We want to find the strain along [010] under uniaxial stress at which the Fermi velocity of VPt (Pmma) reaches 3.239 ×10⁵ m/s, within 0.006 ×10⁵ m/s. We answer this with calculations using PBEsol in CP2K 2026.2. Only the following settings are possible for the runs: -1.6, -0.8, 0, +0.8 and +1.6 %.

We begin with a run at 0 %. It gives 3.211 ×10⁵ m/s. This is below the target. We cannot yet tell which way to move. A second run at -0.8 % gives 3.238 ×10⁵ m/s. This result is within the tolerance. The search took two runs in total.